Adjusting the share of Si replaced by Sn to reach a set density in SiGe (zinc blende)

At which share of Si replaced by Sn does the density of SiGe (zinc blende) come to 5.23 g/cm³, within 0.08 g/cm³? This was determined from AM05 calculations performed in VASP. Runs are available at 0, 25, 50, 75 and 100 % and at no other settings.

The first run was performed at 100 % and gave 5.49 g/cm³. An extreme setting was used for the first run, and its value exceeded the target. The remaining candidates therefore all lay to one side of it. Moving to 50 % gave 4.86 g/cm³. A straight line through the last two points reaches the target at about 79 %. The nearest available setting is 75 %, which gave 5.21 g/cm³. The result is within the tolerance, and no further runs were needed. In total the search took three runs.